Goal: among 13 crystals that contain nitrogen, find one whose minimum direct gap is 4.637 eV, allowing 0.200 eV either way. We run LDA in GPAW 26.7.0 for one candidate at a time. The structures used here come from an earlier relaxation with r2SCAN. We already have the mean atomic mass for each candidate, so we list it here:

| candidate | mean atomic mass (u) |
|---|---|
| ScAlGa2N4 (Pm) | 33 |
| Ga3AlN4 (P3m1) | 37 |
| Ga5InN6 (P3m1) | 46 |
| Al2PN (Pmc2_1) | 25 |
| CdCN2 (R-3m) | 38 |
| Y6ScGaN8 (P2/m) | 48 |
| AlGa2B3N6 (Cm) | 24 |
| NbN (I4_1md) | 53 |
| Al2GaP2N (Imm2) | 33 |
| MgTiN2 (R-3m) | 25 |
| CsAuC2N2 (R-3) | 64 |
| AlBN2 (Pmn2_1) | 16 |
| Si3N4 (P31c) | 20 |

For crystals that contain nitrogen, earlier results suggest that the mean atomic mass and the minimum direct gap tend to move in opposite directions: a higher mean atomic mass mostly means a smaller minimum direct gap. That guides which candidate to try. First up is Y6ScGaN8, with a minimum direct gap of 0.271 eV. That is too low. The next candidate, AlBN2, has a lower mean atomic mass (16 u) and gives 4.577 eV. This is close enough to the target of 4.637 eV, so the search ends with this crystal after two runs.